This search runs through 9 crystals of the CsCl type one at a time, calculating the lattice parameter a with PET-OMat-S+D3(BJ) in UPET 0.3.1, until one gives 3.5773 Å within 0.0300 Å. The following table gives the mean atomic mass of each candidate, known before the search.

```
candidate  mean atomic mass (u)
CaSe                         60
RbCl                         60
SrSe                         83
NaCl                         29
RbBr                         83
BaSe                        108
CsF                          76
CsBr                        106
CsI                         130
```

The choice of the next candidate follows a trend from earlier results for crystals of the CsCl type: where the mean atomic mass is higher, the lattice parameter a is mostly larger as well.

1. First, CsBr is calculated. Result: 4.3084 Å.
2. This is too high, so the next candidate has a lower mean atomic mass: CaSe, with 60 u. It gives 3.5962 Å.

This crystal is the one sought, and the search stops after two runs.